At which share of Sb replaced by As does the Debye temperature of Ga2SbP (P-4m2) hit 317.7 K, within 2.0 K? We find out by running PET-OMAD-S calculations in UPET 0.3.1. The settings available for runs are 0, 33.3, 66.7 and 100 %, and only those.

Starting point: 100 %, which gives 348.1 K. Too high at the very first setting, which was already at the edge of the range. So the search can only continue on one side, and 66.7 % is the next stop. It returns 335.1 K. The straight line through the two most recent runs hits the target around 22 %. At 33.3 %, the nearest available setting, we get 316.9 K. Good enough: it is inside the tolerance band around 317.7 K, so no further runs are needed.